Which thickness of a film with (10-10) faces brings the mean nearest-neighbour distance of ZnO (wurtzite) to 1.9073 Å within 0.0020 Å? Runs with PBEsol in SIESTA 5.4.2 answer this. We can only run the calculations at 5.7, 8.5, 11.4 and 14.2 Å.

The first run, at 5.7 Å, gives 1.8848 Å. After a first run at the end of the range that came out too low, only one direction is left. 8.5 Å gives 1.9063 Å. This lies within the tolerance of the target. The search took two runs.